**Search over biaxial strain in the (001) plane for a chosen volume per atom of SrSnO3 (I4/mcm)**

The target is a volume per atom of 14.014 Å³ for SrSnO3 (I4/mcm), with a tolerance of 0.050 Å³. The setting varied is the biaxial strain in the (001) plane. Each run uses SevenNet-0 in SevenNet 0.13.0. Calculations are available only at -3, -1.5, 0, +1.5 and +3 %.

The first run is at 0 %. It gives 13.762 Å³.

A result that is too low calls for a change of setting. The change is chosen because stretching a crystal usually gives it more volume. +1.5 % is taken next. It yields 14.040 Å³.

The tolerance is met. The search took two runs in total.

By interpolation, the setting for exactly 14.014 Å³ is about +1.36 %.